Finding the biaxial strain in its plane that sets the band gap of SbAsTe2Se (single layer)

We seek the biaxial strain in its plane that brings the band gap of SbAsTe2Se (single layer) to 0.46 eV. The tolerance is 0.03 eV. Calculations use PBE in GPAW 26.7.0. Calculations are available only at 0, +1.5, +3 and +6 %.

At 0 %, the result is 0.68 eV.

The search began at an end of the available settings. That result exceeds the target. The next candidate is +3 %, on the only side left. It yields 0.40 eV.

Since the target lies between the runs at 0 % and +3 %, we choose +1.5 %. It gives 0.55 eV.

Results for +1.5 % and +3 % enclose the target of 0.46 eV. These settings are neighbours, and both miss the tolerance. The best result is 0.40 eV, for +3 %. Interpolating linearly gives an estimate of about +2.4 %.